Search over 16 crystals that contain aluminium for a minimum direct gap of 1.907 eV, within 0.200 eV. One HSEsol calculation per candidate, run in VASP 6.6.1. Before the calculations, each structure was relaxed using PBE. Known mean atomic mass of each candidate:

```
candidate   structure  mean atomic mass (u)
Al3As2PO12         C2                  25.2
ScAlN2           R-3m                  25.0
GaAlSb2         P-4m2                  85.1
AlGaInAs3        Imm2                  72.7
AlGa4P5         I-4m2                  46.1
AlN          wurtzite                  20.5
SrTiAl2O6        Imm2                  28.5
GaAlN2         Pmc2_1                  31.2
Y2ScAlO6        P-6m2                  34.6
ScAlN2          P-3m1                  25.0
ScAlN2         Pna2_1                  25.0
SrAl2SnO6         R32                  35.6
Al3Ga2As5       I-4m2                  59.5
AlIn3O6            R3                  46.7
Ga3AlAs4        P-43m                  67.0
Al3InSb2P2         Cm                  62.7
```

For crystals that contain aluminium, earlier results link mean atomic mass and minimum direct gap: where the mean atomic mass is higher, the minimum direct gap is mostly smaller. This sets the order of the search. Starting with ScAlN2 (R-3m): 3.875 eV. Too high. AlIn3O6, whose mean atomic mass is 46.7 u, is higher in mean atomic mass and gives 3.103 eV. A straight line through the last two results puts the target at a mean atomic mass of about 80.3 u. Nearest remaining: GaAlSb2 (85.1 u), which gives 1.010 eV. From the last two results on a straight line, the target lies at about 68.6 u in mean atomic mass. The run on Ga3AlAs4 (67.0 u) gives 1.291 eV. Too low. Al3Ga2As5, whose mean atomic mass is 59.5 u, is lower in mean atomic mass and gives 1.730 eV. This crystal is the one that was looked for, and the search ends.